Among 12 crystals of space group I-4, we look for a band gap of 2.3 eV, allowing a tolerance of 0.1 eV. The band gap is computed with r2SCAN in the unnamed plane-wave code, one candidate at a time.

As a guide, the known values of the mean atomic mass are listed below for each candidate.

| candidate | mean atomic mass (u) |
|---|---|
| In2CuAgTe4 | 113.9 |
| SiSnPb2P4 | 85.6 |
| AgPbBO4 | 55.7 |
| Mg2SiGeAs4 | 56.1 |
| Mg2GeSnAs4 | 67.5 |
| InAu2BS4 | 81.0 |
| LiZnPS4 | 33.1 |
| TiZnCuAgS4 | 51.6 |
| MgCdGe2P4 | 50.7 |
| AgGeBO4 | 36.5 |
| LiPbBO4 | 41.3 |
| Zn4SiSnO8 | 38.3 |

The choice of the next candidate follows a tendency seen in earlier results for crystals of space group I-4, where a higher mean atomic mass mostly goes with a smaller band gap. The first candidate is InAu2BS4, with a band gap of 0.4 eV. The value falls short of the target, so we turn to a lower mean atomic mass and calculate AgGeBO4 (36.5 u), which yields 2.3 eV. No further crystals need to be examined, since this one meets the target within the tolerance.